Selection of a crystal with a given density from crystals of two elements

Among 10 crystals of two elements, a crystal with a density of 9.782 g/cm³ (tolerance 0.300 g/cm³) is sought. Each candidate is calculated separately with r2SCAN in the unnamed plane-wave code.

For guidance, the previously known mean atomic mass of each candidate is listed.

```
candidate,structure,mean atomic mass (u)
TiO2,Fd-3m,26.62
Na2Br3,R-3c,57.14
MoP2,Pa-3,52.63
ZnS,NiAs type,48.72
Cu3Sn,Fm-3m,77.34
In3Sn,Cmmm,115.79
V3Sn,Pm-3n,67.88
HgSe,zinc blende,139.78
NaSr,CsCl type,55.30
Pt4W,I4/m,192.83
```

Earlier results for crystals of two elements show that those with a higher mean atomic mass mostly have a higher density. This guides the choice of candidates. The search begins with Na2Br3, which gives 3.283 g/cm³. To raise the result, In3Sn is chosen, whose mean atomic mass is higher (115.79 u). Its value is 7.218 g/cm³. From a linear estimate, the target corresponds to a mean atomic mass near 154.01 u. HgSe, with 139.78 u, is the nearest remaining choice and gives 7.854 g/cm³. Below target. Selecting a higher mean atomic mass: Pt4W, mean atomic mass 192.83 u, result 21.039 g/cm³. Search terminated without result. From the results so far and the search rule, the sought crystal should have a mean atomic mass between 139.78 u and 192.83 u. None of the untried candidates falls in this interval. Closest value obtained: 7.854 g/cm³, for HgSe.